To determine which of 10 crystals that contain arsenic has a band gap of 1.576 eV (tolerance 0.050 eV), successive HSE06 calculations were performed in VASP, one candidate at a time. Structural relaxation had been performed separately, using PBEsol, before the properties were calculated. The following table gives the known mean atomic mass of each candidate.

| candidate | mean atomic mass (u) |
|---|---|
| Na3As2PBr2 (Fmm2) | 51.20 |
| Ga4Ag2As2SeS3 (C2) | 68.30 |
| Al4SbAs3 (Pmm2) | 56.81 |
| In7As6P (R3) | 91.73 |
| In2AsP (Pmm2) | 83.88 |
| Al2Ga2SbAs3 (Amm2) | 67.49 |
| Ta4AsP3 (C2) | 111.46 |
| Al4InSb2As3 (R3m) | 69.10 |
| Al5SbAs4 (R3m) | 55.64 |
| GaInBAs3 (P3m1) | 70.02 |

For crystals that contain arsenic, previous calculations indicate that those with a higher mean atomic mass mostly have a smaller band gap, and the next candidate was chosen on this basis. For the first candidate, In2AsP, the calculation gave 0.944 eV. With the result below the target, the search moved to Al4SbAs3, whose mean atomic mass is lower at 56.81 u, and obtained 1.541 eV. This crystal thus satisfies the target of 1.576 eV and concludes the search.